Problem: at which share of Se replaced by Te does the mean nearest-neighbour distance of GeSnSe2 (single layer) reach 2.62 Å, within 0.01 Å? Calculations with MACE-MPA-0 in MACE 0.3.16 answer this. Results can be obtained for 0, 25, 50, 75 and 100 %, and for no other settings.

Run one is made at 75 % and gives 2.74 Å. Since the value is too high and a single run gives no direction, a second run follows at 50 %, with 2.70 Å. Not far enough yet, so the search continues past the last setting to 0 %, with 2.62 Å. This is within the tolerance, so the search ends here.